Using PBE in the unnamed code, we search for the biaxial strain in the (11-20) plane at which Os (hcp) has a maximum zone-centre phonon frequency without LO shift of 169.5 cm⁻¹, to within 2.0 cm⁻¹. Calculations are available only at 0, +1, +2 and +3 %.

The calculation at 0 %, the starting point, gives 212.8 cm⁻¹. The first run sat at the edge of the available settings and exceeded the target. The search therefore moved inward to +1 %, where the result was 198.5 cm⁻¹. From the last two runs, a linear estimate puts the target at about +3.0 %. The closest available setting is +3 %, which gives 168.8 cm⁻¹. This value falls within the tolerance, and no further runs are needed.